For SiGe7 (P3m1), the goal is a density of 5.26 g/cm³ within 0.01 g/cm³, and LDA calculations in the unnamed plane-wave code are used to find the strain along [0001] under uniaxial stress that achieves it. Only the settings -4.5, -3, -1.5 and 0 % were available for the calculations, and any answer must be drawn from them.

At 0 %, the initial run gives 5.11 g/cm³.
The value so far was too low. Because stretching a crystal usually lowers its density, the next run used -1.5 %, which gave 5.16 g/cm³.
Drawing a straight line through the last two results places the target near -4.5 %. The run at -4.5 %, the nearest possible setting, gives 5.26 g/cm³.
The result falls within the tolerance, which ends the search after three runs.

The table below lists every run described above, in the order in which it was made.

| strain (%) | density (g/cm³) |
|---|---|
| 0 | 5.11 |
| -1.5 | 5.16 |
| -4.5 | 5.26 |